To identify which of 9 films with (11-20) faces has an ionisation energy of 5.258 eV within 0.030 eV, we compute the ionisation energy of individual candidates sequentially with PBE+D3(BJ) in VASP 6.6.1. All calculations were performed on structures previously relaxed at the PBE level.

Earlier calculations provide the band gap for every candidate, as summarised in the following table.

| candidate | crystal structure | film | band gap (eV) |
|---|---|---|---|
| InBP2(11-20) | P3m1 | 3.7 Å | 0.917 |
| ZnHgTeSe(11-20) | R3m | 8.8 Å | 1.046 |
| Ga2InBiAs2(11-20) | P3m1 | 8.6 Å | 0.532 |
| Al4SiC2(11-20) | – | 7 Å, Si at the surface | 0.300 |
| ZnHgSeS(11-20) | P3m1 | 6.2 Å | 1.600 |
| GaInSb2(11-20) | R3m | 11.4 Å | 0.456 |
| AlBAs2(11-20) | R3m | 9.3 Å | 0.429 |
| Si3C(11-20) | P3m1 | 3.4 Å | 0.156 |
| SnGeSiC(11-20) | P3m1 | 3.8 Å | 0.745 |

As earlier results for films with (11-20) faces show, candidates whose band gap is larger usually have an ionisation energy that is higher as well. The search is steered by this trend.

Calculation of the ionisation energy of Ga2InBiAs2(11-20), the first candidate, gives 4.516 eV.

The result being too low, the search proceeds to ZnHgTeSe(11-20), whose band gap of 1.046 eV is larger. It returns 5.291 eV.

A linear estimate from the two most recent results suggests a band gap of approximately 1.024 eV. The nearest remaining candidate is InBP2(11-20), with 0.917 eV, which yields 5.266 eV.

This crystal is therefore the one sought, and the search ends after three runs.